Which of 11 crystals that contain potassium has a formation energy of −2.9674 eV/atom within 0.0800 eV/atom? To answer this, candidates were calculated one after another using r2SCAN as implemented in GPAW.

Each candidate's volume per atom is already known from earlier calculations, and the values are tabulated as follows.

```
candidate          volume per atom (Å³)
K3BiCl6 (Fm-3m)                    35.3
KLaTa2O6 (Fm-3m)                   13.0
KNaNiF6 (F-43m)                    13.2
KNbSe3 (R3m)                       27.6
KPH2SeO3 (Cm)                      15.0
KMnAgCl6 (P312)                    27.7
K2TaNbO6 (Amm2)                    12.8
K4ZnP2 (R-3m)                      33.8
KScHf2O6 (P4/mmm)                  13.3
K2AuSbCl6 (Fm-3m)                  29.7
K3MgCd2F9 (P-3m1)                  15.3
```

For crystals that contain potassium, earlier calculations indicate that the formation energy is mostly higher where the volume per atom is larger. This relation informed the order in which candidates were examined.

The first candidate is KPH2SeO3, for which the formation energy comes out at −1.5469 eV/atom. This is too high, so a crystal with a smaller volume per atom was chosen next: KLaTa2O6, with a volume per atom of 13.0 Å³. It gives −3.0124 eV/atom. This crystal is therefore the one sought, and the search ends here.